Among 12 crystals that contain tungsten, one with a formation energy of −0.98 eV/atom is sought, within 0.04 eV/atom. The formation energy comes from PBE+D3(BJ) runs in GPAW, one candidate after the other. The table lists the mean nearest-neighbour distance of each candidate, taken from earlier calculations.

| candidate | mean nearest-neighbour distance (Å) |
|---|---|
| NbWMo2Se8 (P3m1) | 2.544 |
| NbWMoS6 (Cm) | 2.410 |
| Ta2W2O11 (R-3m) | 1.822 |
| NbWMo2Se8 (Pmm2) | 2.536 |
| WMo3S8 (P-6m2) | 2.401 |
| WS2 (P6_3/mmc) | 2.408 |
| WSnSeS3 (P3m1) | 2.523 |
| Re3WSe4S4 (R3m) | 2.438 |
| WMoTe4 (Pm) | 2.732 |
| NbWP2Cl2 (P-6m2) | 2.550 |
| WMo3Se8 (Pmm2) | 2.527 |
| WMoTe2SeS (Pmn2_1) | 2.546 |

For crystals that contain tungsten, earlier results link a larger mean nearest-neighbour distance to a higher formation energy in most cases, which helps pick the next candidate.

1. NbWP2Cl2 comes first. Its formation energy is −0.08 eV/atom.
2. The last result is too high. A smaller mean nearest-neighbour distance points to WMo3S8 (2.401 Å), which gives −1.01 eV/atom.

That matches −0.98 eV/atom within the tolerance. The search stops after two runs.